So, for Mg2ScTa (Pmm2), we're looking for the biaxial strain in the (001) plane where the mean nearest-neighbour distance comes out at 2.9320 Å, within 0.0020 Å. Each run is a PBEsol calculation in VASP 6.6.1. Here the choice is fixed in advance: a run is possible at 0, +0.8, +1.6 and +2.4 % and at no other setting.

At 0 %, the first calculation comes out at 2.9015 Å. We are too low at this point. The physics helps here: stretching a crystal usually moves its atoms apart. So we move to +0.8 %, and that gives 2.9181 Å. From a linear estimate based on the last two runs, the target should be near +1.47 %, so the next run is at +1.6 %, the nearest available, giving 2.9276 Å. Still short of the target after that step, so the next run goes further, to +2.4 %. It gives 2.9318 Å. So we are within the tolerance of the target and can stop here.